To find the pressure at which Ta2Nb3N5 (C2/m) has a change in volume per atom of -5.037 % (within 0.200 %), I did a series of SevenNet-l3i5 runs with SevenNet 0.13.0. Bear in mind that the only settings available for runs are 4, 8, 12 and 16 GPa.

At 4 GPa, the starting point, the result was -1.426 %.

The first run used a setting at one end of the range, and its result was too high. That leaves only the settings on one side, so I tried 12 GPa next, which gave -3.852 %.

A linear estimate from the last two points puts the target at roughly 15.9 GPa, so the next run was at 16 GPa, the closest available setting, giving -4.944 %.

That falls within the tolerance, so no further runs were needed.